We want to know at which thickness of a film with (010) faces the band gap of Ge2TeS (Cm) comes to 1.71 eV, give or take 0.02 eV. The calculations were done with HSE06 in VASP. I should mention that the geometries were relaxed with PBE before these calculations were done. Keep in mind that we can run it at 4, 8.1, 12.1 and 16.1 Å, and at no other setting.

The first setting tried was 8.1 Å, and it gave 1.49 eV. That is too low, and from one run alone it isn't clear which way to go, so the second run was at 16.1 Å. It gave 1.29 eV.

The result moved away from the target, so I went to the other side, to 4 Å, which gave 1.71 eV. That meets the target within the tolerance, so there was no need to go further. In all, the search used three runs.

I have collected all of these runs in the table below, kept in the order in which they were made.

| thickness (Å) | band gap (eV) |
|---|---|
| 8.1 | 1.49 |
| 16.1 | 1.29 |
| 4 | 1.71 |